Among 10 crystals that contain oxygen, one is sought whose band gap equals 1.35 eV to within 0.20 eV. Calculations with r2SCAN in the unnamed code are made for a single candidate at a time.

The search is guided by the mean atomic mass, which is already known for all candidates:

```json
[
  {"candidate": "GaPO4 (I-4)", "mean atomic mass (u)": 27.45},
  {"candidate": "CdSnO3 (R32)", "mean atomic mass (u)": 55.82},
  {"candidate": "LaScFeBiO6 (R3)", "mean atomic mass (u)": 54.47},
  {"candidate": "MgZn3O4 (R3m)", "mean atomic mass (u)": 35.56},
  {"candidate": "Nb2O5 (I4/mmm)", "mean atomic mass (u)": 37.97},
  {"candidate": "Gd4BiSbO4 (Pmmn)", "mean atomic mass (u)": 102.37},
  {"candidate": "YScSi2O7 (C2/c)", "mean atomic mass (u)": 27.46},
  {"candidate": "K2CO3 (P6_3/mmc)", "mean atomic mass (u)": 23.03},
  {"candidate": "LaYGa2O6 (R32)", "mean atomic mass (u)": 46.33},
  {"candidate": "NbInPb2O6 (Amm2)", "mean atomic mass (u)": 71.81}
]
```

Earlier results for crystals that contain oxygen show that those with a higher mean atomic mass mostly have a smaller band gap, and this guides the choice of candidates. First to be calculated is Gd4BiSbO4, with a band gap of 0.00 eV. This is too low, so a crystal with a lower mean atomic mass comes next: CdSnO3, whose mean atomic mass is 55.82 u. It gives 1.18 eV. That matches the target of 1.35 eV to within tolerance, so this crystal is the one sought, found after two runs.